At what biaxial strain in the (11-20) plane does the mean nearest-neighbour distance of ZrCo2Si6 (P-3m1) come to 2.3504 Å, within 0.0030 Å? Calculations with PBE in Quantum ESPRESSO answer this. Values exist only at -2, -1, 0, +1 and +2 %, with no intermediate settings.

Run one, at −2 %, gives 2.3105 Å. It is known that stretching a crystal usually moves its atoms apart. As the value obtained so far is too low, 0 % is chosen next and yields 2.3422 Å.

A further step, to +1 %, yields 2.3522 Å. The target of 2.3504 Å is thus met within the tolerance. Interpolation between the runs places the exact value of 2.3504 Å at about +0.82 %.